Search over biaxial strain in the (001) plane for a given magnetocrystalline anisotropy energy of AlFe7 (I4/mmm)

The aim is to find the biaxial strain in the (001) plane at which the magnetocrystalline anisotropy energy of AlFe7 (I4/mmm) reaches -0.0581 meV/atom, to within 0.0030 meV/atom. This is answered with LDA calculations in the unnamed plane-wave code. The set of permitted settings is limited to 0, +1.2, +2.4 and +3.6 %, and any run must use one of these.

Starting at 0 % yields -0.0104 meV/atom. Next is +1.2 %, which gives -0.0339 meV/atom. It was chosen because the first run, at an extreme of the range, gave a value above the target, so only one side of the range was left to search.

On a linear estimate from the two most recent runs, the target lies near +2.4 %. A run at +2.4 %, the nearest available setting, gives -0.0564 meV/atom. This falls within tolerance, so the search is complete after three runs.